To find which of 11 crystals of three elements reaches a band gap of 3.86 eV to within 0.20 eV, candidates were calculated in turn using AM05 as implemented in ABINIT 10.8.3. The underlying structures are those obtained from an earlier relaxation with PBEsol.

The mean atomic mass of each candidate is already known and is listed in the following table.

```
candidate          mean atomic mass (u)
Li2AlPd (F-43m)                      37
CsAuTe (Pmma)                       152
ScGaO3 (R-3)                         33
Zn2CdS3 (P3m1)                       57
TiSiO4 (F-43m)                       23
AlInAs2 (R3m)                        73
In2AuSn2 (I4/mmm)                   133
VWN2 (P-3m1)                         66
TiInO3 (R3c)                         42
HfTiO4 (I4_1/amd)                    48
YH3O3 (P6_3/m)                       20
```

In earlier results for crystals of three elements, the band gap mostly falls as the mean atomic mass rises, and this relation guided which candidate came next.

The first candidate is AlInAs2, whose band gap comes out as 0.54 eV.

The result lies below the target, and the search moves to a lower mean atomic mass. For YH3O3 (20 u) the calculation yields 3.94 eV.

This crystal is therefore the one that was sought, and the search ended there.